The search covers 11 crystals of space group P4/mmm. The target is a bulk modulus of 133 GPa with a tolerance of 8 GPa, and each candidate is calculated singly with SevenNet-0 in SevenNet 0.13.0.

The volume per atom of every candidate is known from earlier calculations. The following table collects these values.

```
candidate   volume per atom (Å³)
NbCo2Ru                    13.02
BaHfSO2                    18.21
CaYPS                      23.02
TaAlRu2                    14.68
BaSrTiRuO6                 12.82
YGaN2                      12.66
CaYSbS                     27.57
TaAlCo2                    13.01
Pb2TeSe                    32.92
TaMoC2                     10.92
CaYAsS                     24.12
```

Earlier results for crystals of space group P4/mmm show that the volume per atom and the bulk modulus mostly move in opposite directions. This trend guides the choice of candidates.

1. Pb2TeSe is calculated first. The result is 43 GPa.
2. The target lies above this value. The next crystal should have a smaller volume per atom, and CaYAsS, at 24.12 Å³, is chosen. Its result is 60 GPa.
3. Since the result is too low, a candidate with a smaller volume per atom is chosen. BaHfSO2 has a volume per atom of 18.21 Å³ and gives 139 GPa.

It meets the target of 133 GPa within the tolerance. The search ends after three runs.